MACE-MPA-0 calculations in MACE, one candidate at a time, seek an elastic constant C44 of 32.83 GPa (within 2.00 GPa) among 12 crystals of space group P3m1 that contain phosphorus.

The table lists the mean nearest-neighbour distance of each candidate, as obtained in earlier calculations.

```
candidate   mean nearest-neighbour distance (Å)
Al3GaPN3                                  1.982
Al3SbP2                                   2.417
Al2Ga2PN3                                 1.994
BaZn2AsP                                  2.665
AlIn5As2P4                                2.550
Sc2AlGaP4                                 2.440
Al2GaP2N                                  2.142
Al6AsP5                                   2.383
SrZn2AsP                                  2.633
VMnAsP                                    2.361
GaB2P3                                    2.056
CaZn2AsP                                  2.593
```

The choice is guided by earlier results for crystals of space group P3m1 that contain phosphorus: where the mean nearest-neighbour distance is larger, the elastic constant C44 is mostly lower.

1. For CaZn2AsP, the first candidate, the elastic constant C44 is 24.98 GPa.
2. To bring the value up, AlIn5As2P4 with a smaller mean nearest-neighbour distance (2.550 Å) is calculated next: 24.28 GPa.
3. With AlIn5As2P4, the result moves away from the target despite its mean nearest-neighbour distance. The search proceeds. To bring the value up, Sc2AlGaP4 with a smaller mean nearest-neighbour distance (2.440 Å) is calculated next: 14.29 GPa.
4. Contrary to the rule of thumb, the value for Sc2AlGaP4 departs from the target. Other factors than mean nearest-neighbour distance matter, and the search goes on. To bring the value up, VMnAsP with a smaller mean nearest-neighbour distance (2.361 Å) is calculated next: 165.37 GPa.
5. By a straight line through the last two results, the target lies at a mean nearest-neighbour distance of about 2.430 Å. Al3SbP2 (2.417 Å) is nearest and yields 31.53 GPa.

With the result inside the tolerance of the target, this crystal is the one sought. The search took five runs.